Finding the biaxial strain in the (001) plane at which CaIn2Si2 (P4mm) reaches a target density

Question: at which biaxial strain in the (001) plane does the density of CaIn2Si2 (P4mm) reach 3.89 g/cm³, within 0.01 g/cm³? Calculations with PBEsol in GPAW 26.7.0 answer it. Runs are possible only at 0, +1, +2 and +3 %.

At +3 %, the first result is 3.84 g/cm³. The value so far is too low. Since stretching a crystal usually lowers its density, the next run uses +1 %. It gives 3.95 g/cm³. A straight line through the last two runs reaches the target near +2.1 %. The nearest available setting is +2 %, which gives 3.89 g/cm³. This meets the target of 3.89 g/cm³ within the tolerance, and the search stops.